### Screening crystals of space group Pm-3m that contain carbon by shear modulus

Among 9 crystals of space group Pm-3m that contain carbon, the search looks for a shear modulus of 37 GPa, within 8 GPa. Each candidate receives its own calculation with LDA in VASP. Earlier calculations provide the formation energy of every candidate. The table shows these values.

| candidate | formation energy (eV/atom) |
|---|---|
| Ti4C3N | −1.265 |
| YAg3C | 0.510 |
| ScHg3C | 0.835 |
| Hf3TaC4 | −0.975 |
| Sc3AlC | −0.628 |
| Hf4C3N | −1.384 |
| Hf4CN3 | −1.962 |
| ScAg3C | 0.550 |
| HfAg3C | 0.877 |

The search relies on a trend from earlier results for crystals of space group Pm-3m that contain carbon: where the formation energy is higher, the shear modulus is mostly lower.

Ti4C3N comes first and gives 216 GPa. Since the value lies above the target, the search picks ScHg3C, whose formation energy of 0.835 eV/atom is higher. It gives 14 GPa. By a linear estimate, the target corresponds to a formation energy of about 0.596 eV/atom. Of the candidates left, ScAg3C with 0.550 eV/atom comes closest and returns 39 GPa. This crystal meets the target of 37 GPa, so no further candidate follows.